The search covers 13 crystals of space group Amm2 and seeks a mean nearest-neighbour distance of 2.954 Å, within 0.030 Å. Each step is one r2SCAN+rVV10 calculation in the unnamed plane-wave code.

Known beforehand is the mean atomic mass of every candidate:

| candidate | mean atomic mass (u) |
|---|---|
| PbTiO3 | 61 |
| MgZnCd2S2O2 | 51 |
| YTaPb2O6 | 78 |
| YBi3Se2O4 | 94 |
| MgZn2CdO4 | 41 |
| SrNb6O16 | 39 |
| In2ICl | 98 |
| NbSn2BiO6 | 64 |
| TaAlPb2O6 | 72 |
| Ta2Co4Si3Ge | 75 |
| InBPN | 43 |
| PbSnS2 | 98 |
| Sr2NbBiO6 | 57 |

Earlier results for crystals of space group Amm2 show that those with a higher mean atomic mass mostly have a larger mean nearest-neighbour distance. This guides the choice.

First candidate: NbSn2BiO6, with 2.026 Å.

To raise the result, the next crystal has a higher mean atomic mass: In2ICl, 98 u, giving 2.962 Å.

The search is over: this is the crystal sought. Total: two runs.